**Screening crystals that contain nitrogen for a target minimum direct gap**

The question was which of 10 crystals that contain nitrogen had a minimum direct gap of 2.977 eV, within 0.090 eV. The minimum direct gap was calculated with mBJ in VASP, one candidate at a time. Before these calculations, the structures had been relaxed with a different method, PBE.

Already known for all candidates was the mean atomic mass, as shown in the following table.

```
candidate	structure	mean atomic mass (u)
MgSiN2	R3m	20.1
Li16Nb2N8O	R-3	15.7
YAlN2	R-3m	36.0
ScAl5N6	R32	22.0
MgSiN2	P3m1	20.1
Y2Sc3Ga2N7	Imm2	39.3
Mg4SiGe3N8	P1	28.5
Sc3InN4	Pm-3m	38.2
ScGaN2	P3m1	35.7
YSc2InN4	I-4m2	43.7
```

Earlier results for crystals that contain nitrogen had shown that those with a higher mean atomic mass mostly had a smaller minimum direct gap, and this guided the choice.

1. For Sc3InN4, the first candidate, the minimum direct gap was 1.706 eV.
2. The value lay below the target. The next candidate therefore had a lower mean atomic mass: Mg4SiGe3N8, with 28.5 u, which gave 3.870 eV.
3. A straight line through the last two results put the target at a mean atomic mass of about 32.5 u. Of the candidates left, ScGaN2 came nearest, at 35.7 u, and it gave 3.376 eV.
4. Since the result was too high, the search moved to YAlN2, a crystal with a higher mean atomic mass of 36.0 u. Its value was 2.946 eV.

This result met the target of 2.977 eV within the tolerance, so the crystal sought had been identified after four runs.